Which of 8 crystals of space group P4/mmm that contain rhodium has a mean nearest-neighbour distance of 2.74 Å, within 0.01 Å? To find out, we calculate the mean nearest-neighbour distance with PBE in VASP 6.6.1, one candidate at a time. The mean atomic mass is already known for every candidate and is listed in the table below.

| candidate | mean atomic mass (u) |
|---|---|
| Fe2NiRh | 68.3 |
| PdRh | 104.7 |
| Fe2PdRh | 80.3 |
| Al10Ni3Rh2 | 43.4 |
| Ga2RhRu | 85.9 |
| CaRhSO2 | 41.4 |
| NiRh | 80.8 |
| Ti2AlRh | 56.4 |

Our choice was guided by earlier results for crystals of space group P4/mmm that contain rhodium, which show that those with a higher mean atomic mass mostly also have a larger mean nearest-neighbour distance.

The first candidate is Fe2NiRh, and its mean nearest-neighbour distance comes out as 2.52 Å.

We need to bring the value up, so the next crystal should have a higher mean atomic mass. We pick PdRh (104.7 u) and get 2.74 Å.

With 2.74 Å, PdRh is a crystal that meets the target. That took two runs.